r2SCAN calculations in the unnamed code, one candidate at a time, seek a band gap of 3.43 eV (within 0.20 eV) among 12 crystals that contain calcium. The table lists the formation energy of each candidate, as obtained in earlier calculations.

| candidate | structure | formation energy (eV/atom) |
|---|---|---|
| SrCaTi4Pb2O12 | I4/mmm | -2.971 |
| BaCaGaRuO6 | F-43m | -2.205 |
| CaPb3F8 | Pm-3m | -2.969 |
| Ca2TaBiO6 | Pmm2 | -2.571 |
| Ca2ZrTiO6 | I4/m | -3.471 |
| CaGeCO | P3m1 | 0.000 |
| CaZn2 | P6/mmm | -0.285 |
| CaZr2PbO6 | P4/mmm | -3.032 |
| CaMg2ZnCd2S6 | Cm | -1.330 |
| CaAu5 | F-43m | -0.444 |
| Ca3La3CdPb | R-3m | -0.275 |
| CaTiF6 | Fm-3m | -3.916 |

Among crystals that contain calcium, those with a higher formation energy have mostly had a smaller band gap in earlier results, and the choice of candidates follows this.

1. BaCaGaRuO6 comes first and gives 0.79 eV.
2. Since the value is too low, the search moves to a lower formation energy: CaTiF6 (-3.916 eV/atom), giving 5.39 eV.
3. A linear estimate from the last two results places the target near a formation energy of -3.187 eV/atom. The closest remaining candidate is CaZr2PbO6, at -3.032 eV/atom, giving 3.36 eV.

This crystal meets the target 3.43 eV within the tolerance and ends the search after three runs.